**Finding the biaxial strain in the (0001) plane that gives Nb3WSeS7 (P3m1) a chosen volume per atom**

The volume per atom of Nb3WSeS7 (P3m1) should come to 19.01 Å³, within 0.02 Å³. The question is which biaxial strain in the (0001) plane achieves this. Runs with PBE+D3(BJ) in VASP are used to find out. Only -0.5, 0, +0.5 and +1 % can be used. Other settings are not available for runs.

The first run is at 0 %. It gives 18.69 Å³. So far the result is too low. Since stretching a crystal usually gives it more volume, the search moves to +0.5 %. That run gives 18.84 Å³. A straight line through the last two runs reaches the target at about +1.07 %. The nearest available setting is +1 %. It gives 19.00 Å³. This is within the tolerance. The search ends.